The aim is to find the share of Al replaced by Cd at which Al2Ni (CdI2 type) has a lattice parameter c of 6.155 Å, within 0.010 Å. Each run is an r2SCAN calculation in VASP. A run can be set up at 0, 5.56, 12.5 and 25 %, but not at any other setting.

At 5.56 %, the first value is 6.099 Å. Too low so far. To learn the direction, a second run is made at 25 %, giving 6.287 Å. A linear estimate from the last two runs points to about 11.4 %. The closest setting on offer is 12.5 %. It gives 6.158 Å. That lies within the tolerance around the target of 6.155 Å. The search stops here.

All runs are collected here in the order they were carried out.

```
share replaced (%)  c (Å)
5.56                6.099
25                  6.287
12.5                6.158
```